The question was at which share of In replaced by Ga the lattice parameter a of InSe (single layer) came to 3.9043 Å, within 0.0200 Å. This was answered by PBEsol calculations in the unnamed plane-wave code. Settings available for the runs: 0, 16.7, 50, 83.3 and 100 %. Nothing in between could be run.

Started at 16.7 %. Result: 3.9539 Å.

Since the value was too high and one run gave no direction, the next run was placed at 50 %. Result: 3.8637 Å.

Between the neighbouring settings 16.7 % and 50 % the result crossed the target, 3.9043 Å, but neither run landed within the tolerance. Best result: 50 %, giving 3.8637 Å. A straight-line estimate placed the target near 35 %.